This section seeks, among 10 antimony-doped crystals, a crystal whose substitution energy equals 4.2 eV to within 0.1 eV, with each candidate calculated in turn using r2SCAN+SOC as implemented in the unnamed plane-wave code.

Earlier calculations have already provided the change in volume per atom for every candidate, and these values are collected below.

| candidate | crystal structure | defect | change in volume (%) |
|---|---|---|---|
| Al | fcc | Sb-doped, cell of 36 atoms | 2.09 |
| TiTa2Si2 | P4/mbm | Sb-doped, cell of 30 atoms | 2.28 |
| Nb5Si3 | P6_3/mcm | Sb-doped, cell of 32 atoms | 1.70 |
| Pd5SnP | P4/mmm | Sb-doped, cell of 28 atoms | 0.29 |
| FeSi | CsCl type | Sb-doped, cell of 32 atoms | 3.21 |
| Zn2GeSnN4 | Pc | Sb-doped, cell of 32 atoms | 2.92 |
| V3Ge | Pm-3n | Sb-doped, cell of 32 atoms | 1.45 |
| In2Si2O7 | C2/m | Sb-doped, cell of 55 atoms | 0.67 |
| WSi2 | I4/mmm | Sb-doped, cell of 48 atoms | 2.42 |
| Nb3Si | Pm-3n | Sb-doped, cell of 32 atoms | 1.49 |

For antimony-doped crystals, earlier results indicate that a larger change in volume per atom mostly comes with a higher substitution energy. This relation is used to direct the search.

1. The first candidate is Sb-doped TiTa2Si2, and its substitution energy is calculated to be 2.8 eV.
2. The result lies below the target, so the next candidate should have a larger change in volume per atom. This is Sb-doped Zn2GeSnN4, whose change in volume per atom is 2.92 %, and it yields 2.8 eV.
3. Since this is too low, a crystal with a larger change in volume per atom is taken next: Sb-doped FeSi, with a change in volume per atom of 3.21 %, which gives 4.2 eV.

This is accordingly the crystal that the search set out to find.